## Adjusting pressure in GaInSbAs (Pmm2) until the mean nearest-neighbour distance matches the target

I want to find the pressure at which the mean nearest-neighbour distance of GaInSbAs (Pmm2) reaches 2.5735 Å, within 0.0040 Å, using PBE calculations in GPAW. My runs have to be done at one of 0, 1.5, 3, 4.5 and 6 GPa.

Run 1 at 4.5 GPa: 2.5541 Å. The current value is too low, and pressure usually brings the atoms closer together. That points me to 1.5 GPa, which came out at 2.5980 Å. A straight line through the last two runs reaches the target at about 3.2 GPa. The nearest setting available is 3 GPa, which gives 2.5747 Å. This is within tolerance, so the search ends after three runs.

The table below collects the runs from this entry in the order I ran them.

| pressure (GPa) | mean nearest-neighbour distance (Å) |
|---|---|
| 4.5 | 2.5541 |
| 1.5 | 2.5980 |
| 3 | 2.5747 |